## Which value of the uniaxial strain along x gives Zr (hcp) the wanted energy above the undeformed crystal

Using r2SCAN in the unnamed plane-wave code, we searched for the uniaxial strain along x at which Zr (hcp) has an energy above the undeformed crystal of 7.0 meV/atom, within 0.5 meV/atom. Only -3, -2.5, -2, -1.5, -1 and -0.5 % are available as settings for the runs.

We started at -1.5 %. This gives 2.5 meV/atom.

It is known that the energy rises as the crystal is deformed further. The result so far was too low, so the next setting was -2.5 %. This gave 7.0 meV/atom.

This meets the target within the tolerance. The search required two runs.